**Looking through crystals of space group P-6m2 for a given mean nearest-neighbour distance**

Among 15 crystals of space group P-6m2, I searched for one with a mean nearest-neighbour distance of 2.0836 Å, to within 0.0300 Å, calculating candidates one by one with SevenNet-l3i5 in SevenNet.

I already have the mean atomic mass for all candidates, as follows.

```
candidate    mean atomic mass (u)
Cu6PtRh                     84.91
Mn6PdIr                     78.53
TiCrN2                      31.97
Sr4AlGa3Ge4                 73.10
TiPd4Ge                     91.03
AlGaIn2S6                   51.87
Pd4GePb                    117.58
TaCu2BrN2                   69.33
SrIr2PbO6                   77.53
AlGaIn2Se6                  80.02
MgHfIn2O6                   52.84
La2HSe2F                    75.96
NbVC2                       41.97
AlGaIn2O6                   42.23
Ta2Mo3C5                    70.98
```

I rely on a trend seen in earlier results for crystals of space group P-6m2: those with a higher mean atomic mass mostly have a larger mean nearest-neighbour distance. The first run, on Pd4GePb, gives 2.6767 Å. To bring the value down I go to a lower mean atomic mass: Ta2Mo3C5 at 70.98 u gives 2.2134 Å. Drawing a straight line through the two most recent results, the target corresponds to a mean atomic mass of roughly 57.92 u. Of the candidates left, MgHfIn2O6 (52.84 u) is nearest, and its result is 2.0568 Å. I stopped here, since this crystal fits the target of 2.0836 Å.